For Sr2ZrHfO6 (P2_1/c), we want the biaxial strain in the (001) plane that gives a minimum direct gap of 5.07 eV within 0.01 eV. Calculations with TASK in GPAW settle this. Before these calculations, all structures had been relaxed with r2SCAN. Runs are possible only at the following settings: 0, +0.8, +1.6 and +2.4 %.

The search begins with a run at 0 %, which gives 5.12 eV.

Since the first run already used a setting at the edge of the range and gave too high a value, only one direction is left. The run with +0.8 % gives 5.07 eV. That is within the tolerance, which ends the search after two runs.